We sought the biaxial strain in the (0001) plane at which the band gap of Mo2Te3Se (P3m1) reaches 0.95 eV, within 0.02 eV, using HSE06 calculations in PySCF. All structures were first relaxed with rev-vdW-DF2, a method other than the one used here. No setting other than -0.75, 0, +0.75 and +1.5 % is accessible to the calculations.

A first calculation at 0 % yielded 1.00 eV. Since one run alone gives no direction and the value was too high, a second run followed at +1.5 %. It yielded 0.78 eV. The runs at 0 % and +1.5 % enclose the target. The next run, at +0.75 %, gave 0.92 eV. No available setting meets the tolerance. The results for 0 % and +0.75 %, two adjacent settings, lie on either side of 0.95 eV. The better of these is +0.75 %, giving 0.92 eV. Interpolating linearly between them, the target would be reached at about +0.47 %.

The table below lists all runs described above in the order in which they were performed.

```
strain (%)  band gap (eV)
0                    1.00
1.5                  0.78
0.75                 0.92
```